Target: a volume per atom of 20.11 Å³ (within 0.02 Å³) for ZrAl2Sn (Pmm2). The strain along [100] under uniaxial stress is varied and each setting is calculated with PBE in VASP 6.6.1. The entries for this crystal cover -2, -1, 0, +1 and +2 % and no other settings.

The search begins at 0 % with a result of 20.22 Å³. The current result is too high, and stretching a crystal usually gives it more volume. The search therefore moves to −1 %. This gives 20.12 Å³. With this run the target of 20.11 Å³ is reached within the tolerance, after two runs in all.